Calculations at the PET-OMat-S level in UPET 0.3.1 are used here to find at which share of V replaced by Ta the density of NbV3Se8 (C2/m) equals 7.7 g/cm³, within 0.1 g/cm³. The available settings are 0, 33.3, 66.7 and 100 %, and runs at settings in between are not possible.

Starting at 66.7 %, the calculation gives 7.1 g/cm³. The result lies below the target. To find out which way to move, a second run is made at 33.3 %, giving 6.5 g/cm³.

The last change moved away from the target, and 100 %, on the opposite side, gives 7.7 g/cm³. Being within the tolerance, this result concludes the search.